### The minimum direct gap of NaBr (rock salt) as a function of the biaxial strain in the (001) plane

The aim of this part is to find the biaxial strain in the (001) plane at which the minimum direct gap of NaBr (rock salt) reaches 5.191 eV, to within 0.009 eV, using HSE06@PBE calculations in GPAW. Before these calculations, the structures of the crystals had been relaxed with a different method, PBE. Only the settings -1.2, 0, +1.2 and +2.4 % were available for the runs.

Starting at 0 %, the calculation returns 5.168 eV. The result is below the target, but with only one run it is not clear in which direction to change the setting, so I ran a second calculation at +1.2 %, giving 5.108 eV.

Because the last step was in the wrong direction, -1.2 %, on the opposite side, was tried next, and it gives 5.211 eV. Neither -1.2 % nor 0 % meets the tolerance, although the target of 5.191 eV lies between their results and the two settings are neighbours. The closest result is 5.211 eV, from -1.2 %. Drawing a straight line between both results gives about -0.6 % for the target.

All the runs discussed so far are summarised below in the sequence in which they were performed.

| strain (%) | minimum direct gap (eV) |
|---|---|
| 0 | 5.168 |
| 1.2 | 5.108 |
| -1.2 | 5.211 |